Finding a specified refractive index among crystals that contain yttrium

We look for a crystal among 11 crystals that contain yttrium whose refractive index is 2.158, to within 0.020. Each candidate is calculated separately with PBEsol, using the unnamed code. We begin from values obtained in earlier calculations. The minimum direct gap of each candidate is shown below.

```
candidate  structure  minimum direct gap (eV)
YCuO2           R-3m                    2.649
LuYAl2O6        Imm2                    4.490
Y2C3N6          C2/m                    2.551
YSc2Ga2N5       R-3m                    1.514
LuYGa2O6        Imm2                    3.763
YScV2O8          I-4                    2.543
Y2ScAg3O6       C2/m                    2.491
YAlBN3          P3m1                    2.113
Ba2YSbO6       Fm-3m                    3.961
Y2O3            R-3c                    4.568
YNbO4           C2/c                    3.746
```

Previous results for crystals that contain yttrium suggest a rule we can use here: a larger minimum direct gap mostly comes with a lower refractive index. We pick candidates accordingly.

For YAlBN3, the first candidate, the refractive index is 2.635.

That is too high, so a crystal with a larger minimum direct gap is next: YNbO4, with a minimum direct gap of 3.746 eV. It gives 2.219.

Joining the two latest results by a straight line, we expect the target near a minimum direct gap of 3.985 eV. We take Ba2YSbO6, whose minimum direct gap of 3.961 eV is nearest, and obtain 2.083.

From a linear estimate through the two most recent results, the target should lie at a minimum direct gap of about 3.842 eV. The next candidate is LuYGa2O6, with 3.763 eV, and it gives 2.151.

The search is complete: this is the crystal we were after, found after four runs.